For MgTe (P6_3mc), I want the strain along [11-20] under uniaxial stress that puts the minimum direct gap at 3.138 eV, within 0.007 eV. The runs use r2SCAN+D3(BJ) in GPAW. The crystal structures had been relaxed with PBEsol before these calculations. The available settings are 0, +1, +2 and +3 %, and I have no runs between them.

I start at 0 %, which gives 3.196 eV. At the extreme setting used first, the computed value is too high. The remaining settings lie on a single side, and +1 % is taken next. It gives 3.160 eV. From a straight line through the last two points, the target should lie at about +1.6 %. The closest setting I can use is +2 %, and it gives 3.124 eV. No setting meets the tolerance. The target of 3.138 eV lies between the results for +1 % and +2 %, which are neighbours, but neither is close enough. The closest is +2 % with 3.124 eV, and a straight line between the two results reaches the target at about +1.6 %.

All runs mentioned so far are summarized below, in the order they were done.

```
strain (%),minimum direct gap (eV)
0,3.196
1,3.160
2,3.124
```